At what thickness of a film with (11-20) faces does the electron affinity of HgCdTe2 (P3m1) come to 3.264 eV (within 0.040 eV)? To find out, we ran HSE06 calculations in VASP. The crystal structures had been relaxed with r2SCAN before these calculations. Runs can only be done at the following settings: 4.6, 6.9, 9.2 and 11.5 Å.

The first result, at 9.2 Å, is 3.879 eV.

The value is too high, but one run does not show the direction. We try 6.9 Å next and get 3.679 eV.

Right direction, but still short of the target. We continue to 4.6 Å and get 3.256 eV.

That meets the target: at 4.6 Å we get 3.256 eV, close enough to 3.264 eV. It took three runs in total.